Among 10 crystals of two elements, one with a transverse speed of sound of 1.57 km/s, within 0.10 km/s, was sought. Candidates were calculated one after another with MACE-MPA-0 in MACE 0.3.16. The table below records the mean nearest-neighbour distance of each candidate, taken from earlier calculations.

| candidate | structure | mean nearest-neighbour distance (Å) |
|---|---|---|
| FeAu4 | R-3m | 2.79 |
| SiPb3 | R3m | 2.78 |
| CuI | zinc blende | 2.63 |
| AlAg3 | Cu3Au type | 2.90 |
| Ni2Pd | Immm | 2.56 |
| Al2Fe | I4/mmm | 2.47 |
| Hf3N4 | Fd-3m | 2.11 |
| Co7Cu | P4/mmm | 2.47 |
| BAs | rock salt | 2.33 |
| Ga2Fe | P4/mmm | 2.53 |

Earlier data on crystals of two elements linked a larger mean nearest-neighbour distance with a lower transverse speed of sound in most cases. This relation, limited to crystals of two elements, directed the search.

First, FeAu4 was calculated. Its transverse speed of sound came out as 1.04 km/s.

Too low. A smaller mean nearest-neighbour distance was sought, and SiPb3, at 2.78 Å, gave 0.88 km/s.

The rule of thumb failed for SiPb3, whose result lay further from the target. The mean nearest-neighbour distance was therefore not the whole story, and the search proceeded. Since the value fell short of the target, CuI was chosen for its smaller mean nearest-neighbour distance of 2.63 Å. Its result was 1.57 km/s.

It matched 1.57 km/s within the tolerance, which identified it as the crystal looked for. The search took three runs.